### Screening crystals of space group P3m1 that contain sulfur for a target band gap

Which of 11 crystals of space group P3m1 that contain sulfur has a band gap of 1.37 eV, to within 0.06 eV? To answer this, candidates are calculated one after another with r2SCAN+D3(BJ) in VASP 6.6.1. All structures were first relaxed using PBE+D3(BJ), and the present calculations were performed on these relaxed structures. As a basis for the selection, the table lists the previously known mean atomic mass of each candidate.

| candidate | mean atomic mass (u) |
|---|---|
| Ga3InSe2S2 | 68 |
| GaIn3Se3S | 85 |
| Sn2Se3S | 84 |
| GeSnSeS3 | 61 |
| Ga3InSe3S | 74 |
| Sn2TeSeS2 | 85 |
| Ga2In2Se3S | 80 |
| InAuSeS | 106 |
| In4TeSe2S | 97 |
| Al2In2Se3S | 69 |
| Al2Ga5InS8 | 48 |

In earlier results for crystals of space group P3m1 that contain sulfur, the crystals with a higher mean atomic mass mostly have a smaller band gap. The search makes use of this.

The search begins with Sn2Se3S, which gives 0.81 eV. Since the result is too low, the search moves to a lower mean atomic mass. The candidate Ga3InSe2S2, whose mean atomic mass is 68 u, gives 1.38 eV. It is thus the crystal that was sought, and the search ends here.